The effective hole mass of W2Mo2Se7S (Pm) should reach 0.681 mₑ within 0.009 mₑ. The biaxial strain in the (001) plane is varied to find the point. Method: r2SCAN+D3(BJ), program: VASP. The choice is limited to 0, +1.5, +3 and +4.5 %. Runs at other settings are not possible.

The search starts at 0 %, which gives 0.867 mₑ. Run one was at an extreme setting. The value was above the target. Only one direction is left to search. +1.5 % was tried next. Result: 0.783 mₑ.

By a straight line through the last two results, the target lies near +3.3 %. +3 % is the closest setting available. It yields 0.725 mₑ. A straight line through the last two runs reaches the target at about +4.1 %. The nearest available setting is +4.5 %. It gives 0.682 mₑ. The value is within the tolerance. The target was 0.681 mₑ. Runs made: four runs.